Task: find the pressure at which Re3B (Cmcm) has a mean nearest-neighbour distance of 2.2111 Å (tolerance 0.0010 Å). Calculations are run with PBEsol in GPAW. The available settings are limited to 0, 5, 10, 15 and 20 GPa.

A first run at 0 GPa gives 2.2187 Å. The value so far is too high. Since pressure usually brings the atoms closer together, the next setting was taken on the side this indicates: 5 GPa, which gave 2.2108 Å. This falls within the tolerance, so no further settings were tried.